**Selecting a crystal from crystals of space group Cmcm by its formation energy**

This search looks among 13 crystals of space group Cmcm for one whose formation energy is -1.570 eV/atom within 0.100 eV/atom, calculating candidates one by one with PBE+U in VASP.

The table below gives the volume per atom of each candidate, taken from earlier calculations.

```
candidate    volume per atom (Å³)
ScMn2O5                      12.0
PrEuAg5Si                    23.2
V2MnAgO6                     10.7
LiGdF4                       13.2
Gd2CdRh2Sn3                  23.1
CsZrNiF7                     15.7
Gd2Ga9Ru3                    17.2
Mn2CdO5                      12.4
Eu2Zn5Pb                     23.1
Na4NiAuO5                    13.5
CaVSi2O7                     12.3
LiVFeO4                      11.5
Rb3Mn2O4                     20.6
```

For crystals of space group Cmcm, earlier results indicate that the formation energy is mostly higher where the volume per atom is larger, and the search made use of this.

The first candidate is Na4NiAuO5, whose formation energy comes out as -1.333 eV/atom. The result is above the target, so Mn2CdO5, with a smaller volume per atom of 12.4 Å³, is calculated next and gives -1.602 eV/atom. With -1.602 eV/atom, Mn2CdO5 meets the target of -1.570 eV/atom, and the search ends after two runs.